# Which of the films with (110) faces that contain rhodium has the wanted work function

The task is to find, among 15 films with (110) faces that contain rhodium, a crystal with a work function of 5.683 eV. The tolerance is 0.030 eV. The calculations use PBEsol in the unnamed code, one candidate at a time. We already have the mean nearest-neighbour distance of each candidate from earlier calculations. The values are as follows.

<table>
<tr><th>candidate</th><th>crystal structure</th><th>film</th><th>mean nearest-neighbour distance (Å)</th></tr>
<tr><td>MnRhSb(110)</td><td>half-Heusler</td><td>8.5 Å</td><td>2.541</td></tr>
<tr><td>TiMnRhGe(110)</td><td>–</td><td>13 Å, Ge at the surface</td><td>2.520</td></tr>
<tr><td>Ti3Mn3Rh3Ge2Pb(110)</td><td>–</td><td>13 Å, Pb at the surface</td><td>2.536</td></tr>
<tr><td>MnCoRhSi(110)</td><td>–</td><td>8 Å, Rh at the surface</td><td>2.394</td></tr>
<tr><td>Al6Rh5Ru5Ge4(110)</td><td>–</td><td>10 Å, Ge at the surface</td><td>2.550</td></tr>
<tr><td>Pt5Rh(110)</td><td>P4/mmm</td><td>5.8 Å</td><td>2.691</td></tr>
<tr><td>Ti3Mn3Rh3Ge2Sn(110)</td><td>–</td><td>13 Å, Sn at the surface</td><td>2.539</td></tr>
<tr><td>Al6Rh5Ru5Si4(110)</td><td>–</td><td>10 Å, Si at the surface</td><td>2.508</td></tr>
<tr><td>TaAl5Rh4(110)</td><td>P4/mmm</td><td>6.2 Å</td><td>2.542</td></tr>
<tr><td>Ti4Al6Rh5Ru5(110)</td><td>–</td><td>10 Å, Ti at the surface</td><td>2.543</td></tr>
<tr><td>VRh8(110)</td><td>I4/mmm</td><td>11.3 Å</td><td>2.591</td></tr>
<tr><td>Ti3Mn3Rh3SiGe2(110)</td><td>–</td><td>13 Å, Si at the surface</td><td>2.515</td></tr>
<tr><td>Al2RhRu(110)</td><td>P4/mmm</td><td>4.2 Å</td><td>2.544</td></tr>
<tr><td>Al2RhOs(110)</td><td>Heusler</td><td>16.9 Å</td><td>2.562</td></tr>
<tr><td>AlFe2Rh(110)</td><td>–</td><td>8 Å, Rh at the surface</td><td>2.517</td></tr>
</table>

Earlier results for films with (110) faces that contain rhodium show a pattern. Those with a larger mean nearest-neighbour distance mostly have a larger work function. This guides our choice among them.

The first crystal tried is TaAl5Rh4(110). The result is 4.680 eV. This result is too low. A crystal with a larger mean nearest-neighbour distance is tried next. That is Pt5Rh(110), with a mean nearest-neighbour distance of 2.691 Å. It gives 5.687 eV. The result lies within the tolerance. So this is the crystal sought.